We go through 10 films that contain tellurium one at a time, computing the electron affinity with SCAN in VASP, until one lands within 0.070 eV of 3.717 eV. The structures come from an earlier relaxation with r2SCAN, a different method from the one used here. Earlier calculations give the band gap for each candidate, listed in the table below.

| candidate | crystal structure | film | band gap (eV) |
|---|---|---|---|
| BaTeO3(001) | P2_1/m | 13.5 Å | 3.0 |
| Cd2TeSe(11-20) | P3m1 | 6.7 Å | 2.0 |
| ZnHgTeSe(11-20) | P3m1 | 6.5 Å | 1.5 |
| NaLaTe2(10-10) | R-3m | 7.9 Å | 1.9 |
| CdTe(11-20) | wurtzite | 13.8 Å | 1.6 |
| Cd2HgTeS2(11-20) | P3m1 | 8.6 Å | 1.4 |
| SrTe(001) | rock salt | 13.4 Å | 2.3 |
| MgCdTe2(11-20) | R3m | 11.4 Å | 2.1 |
| Cs2TeI6(111) | Fm-3m | 6.7 Å | 1.9 |
| MgTe(10-10) | wurtzite | 15.8 Å | 3.0 |

The choice follows a trend from earlier results: in films that contain tellurium, the band gap and electron affinity mostly move in opposite directions, so a larger band gap points to a smaller electron affinity.

Cs2TeI6(111) goes first, with an electron affinity of 4.108 eV.

The result lies above the target. Next is SrTe(001), whose band gap is larger (2.3 eV), and it yields 2.465 eV.

Linear estimate: a band gap of about 2.0 eV. Nearest remaining candidate: Cd2TeSe(11-20) (2.0 eV). Result: 3.845 eV.

That is too high, so we move to a crystal with a larger band gap: MgCdTe2(11-20), at 2.1 eV. It gives 3.638 eV.

The search stops here after four runs. The results so far and the search rule put the wanted band gap between 2.0 eV and 2.1 eV, but none of the untried candidates falls in that range. The closest result is 3.638 eV for MgCdTe2(11-20).